Screening nitrogen interstitials for a target defect formation energy

The question is which of 10 nitrogen interstitials reaches a defect formation energy of 2.47 eV, within 0.10 eV. Candidates are calculated one after another using MACE-MPA-0 in MACE.

The candidates, with maximum shift of a host atom as known from earlier calculations:

| candidate | crystal structure | defect | max. shift of a host atom (Å) |
|---|---|---|---|
| PdPt3Si4 | Pm | N interstitial, cell of 33 atoms | 0.4 |
| ZrTaC2 | R-3m | N interstitial, cell of 29 atoms | 0.3 |
| Ta2NbN3 | P-62c | N interstitial, cell of 37 atoms | 0.2 |
| YScInN3 | P3m1 | N interstitial, cell of 25 atoms | 0.7 |
| Ir3SnO8 | P2/m | N interstitial, cell of 25 atoms | 0.8 |
| GaN | rock salt | N interstitial, cell of 33 atoms | 0.7 |
| Ga3In2N5 | R3m | N interstitial, cell of 31 atoms | 0.7 |
| NiSi2 | fluorite | N interstitial, cell of 25 atoms | 0.5 |
| TiCoGe | P-62m | N interstitial, cell of 28 atoms | 0.3 |
| AlN | wurtzite | N interstitial, −0.5% biaxial strain in the (0001) plane, cell of 37 atoms | 0.7 |

Earlier results for nitrogen interstitials show that those with a larger maximum shift of a host atom mostly have a higher defect formation energy. This guides the choice.

The first candidate is the N interstitial in TiCoGe. Its defect formation energy comes out as 0.67 eV. To raise the result, the next crystal has a larger maximum shift of a host atom: the N interstitial in YScInN3, at 0.7 Å. Its calculation gives 2.56 eV. That matches the target of 2.47 eV within the tolerance. Search done after two runs.